## CdSn3S4 (Pm-3m): finding the share of Sn replaced by Pb for a given volume per atom

Question: at which share of Sn replaced by Pb does the volume per atom of CdSn3S4 (Pm-3m) reach 23.434 Å³, within 0.090 Å³? Calculations with r2SCAN in VASP 6.6.1 answer it. Only the following settings are available: 0, 33.3, 66.7 and 100 %.

At 33.3 %, the first run gives 24.026 Å³. A second run is needed to find the direction, since the value is too high. At 66.7 % it gives 24.609 Å³. The step went the wrong way. At 0 %, on the opposite side, the value is 23.414 Å³. That meets the tolerance, and the search stops after three runs.